## Finding the pressure that gives Nb (bcc) a chosen volume per atom

The aim is to find the pressure that gives Nb (bcc) a volume per atom of 17.25 Å³, to within 0.05 Å³. Runs with PBEsol in the unnamed plane-wave code settle the question. Runs are available only at the following settings: 0, 3, 6 and 12 GPa.

The search starts at 0 GPa, which gives 17.55 Å³. So far the result is too high. It is known that pressure lowers the volume per atom, which points the search toward 3 GPa. That run gives 17.28 Å³. The result lies within the tolerance, and the search is finished.